In this example we want to find the biaxial strain in the (001) plane at which the volume per atom of MgZn4O5 (C2/m) comes to 9.090 Å³, within 0.009 Å³. We answer this with calculations using rigid-ion Morse in LAMMPS 22 Jul 2025. Only -1.5, -1, -0.5 and 0 % are available as settings for the runs, and any answer must be chosen from among them.

Our first calculation, at 0 %, yields 9.146 Å³. Because the current value is too high, we need to push it the other way. Here a basic physical fact helps: stretching a crystal usually gives it more volume. Following it, we choose -0.5 % and obtain 9.086 Å³. That result is close enough to the target, 9.090 Å³, and the search ends after two runs. Interpolating between the calculated points, we estimate that the value would be exactly 9.090 Å³ at roughly -0.467 %.